The question was what pressure brings the mean nearest-neighbour distance of ZrHf2TiN4 (Cmmm) to 2.2089 Å, give or take 0.0010 Å. I searched for the answer with PET-MAD-S 1.6 in UPET. The settings available to me are 0, 2, 4 and 8 GPa, and nothing in between.

I started at 4 GPa and got 2.2026 Å. The value so far was too low. Since pressure usually brings the atoms closer together, I knew which side to go to, and the next run at 0 GPa gave 2.2161 Å. The last two runs, joined by a straight line, point to about 2.1 GPa. I went with 2 GPa, the closest I could do, which gave 2.2092 Å. That falls within the tolerance, so I did not need further runs. It took three runs in all.